The maximum zone-centre phonon frequency without LO shift across crystals that contain sodium: finding a match

In this exercise we look among 13 crystals that contain sodium for one with a maximum zone-centre phonon frequency without LO shift of 184.1 cm⁻¹, within 30.0 cm⁻¹. The maximum zone-centre phonon frequency without LO shift is calculated for one candidate at a time with PBEsol in the unnamed code. The table below lists the volume per atom of every candidate, taken from earlier calculations.

| candidate | structure | volume per atom (Å³) |
|---|---|---|
| NaZnP | P6_3mc | 21.96 |
| NaCdP | P6_3mc | 25.06 |
| NaMgAlO3 | C2/c | 11.34 |
| CsNa3S2 | C2/m | 28.37 |
| KNa2AuO2 | I4mm | 18.14 |
| Na2OsBr6 | Fm-3m | 28.10 |
| Na3Sb | P6_3/mmc | 28.88 |
| Na2PdC2 | P-3m1 | 17.91 |
| NaMgP | P6_3mc | 24.54 |
| NaSnP | P6_3mc | 25.13 |
| Na4PdPt | R-3m | 25.72 |
| NaAuRe2O8 | I-4 | 13.69 |
| NaMgAs | P4/nmm | 22.75 |

We can guide the search with a trend seen in earlier results for crystals that contain sodium: where the volume per atom is larger, the maximum zone-centre phonon frequency without LO shift is mostly lower.

The calculation for KNa2AuO2, our first candidate, yields 585.1 cm⁻¹. Since we are above the target, the next candidate should have a larger volume per atom. We choose NaMgAs, whose volume per atom is 22.75 Å³, and get 308.8 cm⁻¹. A straight line through the last two results puts the target at a volume per atom of about 24.83 Å³. Of the candidates left, NaCdP is closest, at 25.06 Å³. It gives 277.4 cm⁻¹. Because the value is above the target, we look for a larger volume per atom and take NaSnP (25.13 Å³). Its result is 318.1 cm⁻¹. The rule of thumb fails for NaSnP, whose result lies further from the target than before. The volume per atom alone does not settle the matter, and we carry on. Since we are above the target, the next candidate should have a larger volume per atom. We choose Na4PdPt, whose volume per atom is 25.72 Å³, and get 178.8 cm⁻¹. With this result the search is over, because this crystal is the one being sought.